To find which of 10 crystals that contain zinc reaches a band gap of 1.98 eV within 0.06 eV, calculations with LDA in GPAW are made candidate by candidate. The crystal structures had been relaxed with r2SCAN before these calculations. The table below lists the mean atomic mass, already known, for each candidate.

```
candidate             mean atomic mass (u)
Zn2SeS (P-4m2)                        60.4
HfZn3AlGa2 (C2/m)                     77.3
ZnSnAs2 (I-42d)                       83.5
ZnAgN (half-Heusler)                  62.4
CaZn2Sb2 (P-3m1)                      82.9
ScZn (CsCl type)                      55.2
Zn3HgSeS3 (R3m)                       71.5
Zn5Te4Se (Cm)                         91.6
Mg3ZnS4 (C2/m)                        33.3
ZnS (P3m1)                            48.7
```

Among crystals that contain zinc, a higher mean atomic mass has mostly gone with a smaller band gap in earlier results, and this guides the search. The first candidate is Zn2SeS, and its band gap comes out as 1.38 eV. Since the result is too low, the next candidate has a lower mean atomic mass. This is ZnS, at 48.7 u, and it gives 1.95 eV. Since this is within the tolerance of the target value, this crystal is the one that was looked for, found after two runs.